To find the strain along [001] under uniaxial stress at which AlAs (zinc blende) has a transverse strain of 0.66 % (within 0.06 %), I ran GFN1-xTB calculations in tblite. We can run the calculations at -1.6, -0.8, +0.8 and +1.6 % and at no other setting.

At +1.6 %, the first calculation gives −0.58 %.

So far the value is too low. The next setting follows from the fact that a crystal that is stretched in one direction usually shrinks across it, which points to +0.8 %. Its result is −0.29 %.

Linearly, the last two runs point to about −1.82 %. The nearest setting is −1.6 %, and the calculation there gives 0.66 %.

This is close enough to 0.66 %, and the search ends after three runs.